# Locating the strain along [11-20] under uniaxial stress at which LaFeO3 (R-3c) attains a required volume per atom

To identify the strain along [11-20] under uniaxial stress giving a volume per atom of 12.104 Å³ (tolerance 0.010 Å³) for LaFeO3 (R-3c), we performed r2SCAN calculations in the unnamed code at several settings. Runs are available at -2, -1, 0, +1 and +2 % and at no other settings.

At 0 %, the calculated value is 12.215 Å³. The value obtained so far is too high. Since stretching a crystal usually gives it more volume, the next run was made at -1 %, which gives 12.165 Å³. The last two values, joined by a straight line, point to about -2.2 %. Since -2 % is the closest available setting, it was used next and gives 12.110 Å³. The target of 12.104 Å³ is met at -2 %, where the value is 12.110 Å³. This required three runs in total.

A full record of the runs, in the order in which they were made, is given below.

| strain (%) | volume per atom (Å³) |
|---|---|
| 0 | 12.215 |
| -1 | 12.165 |
| -2 | 12.110 |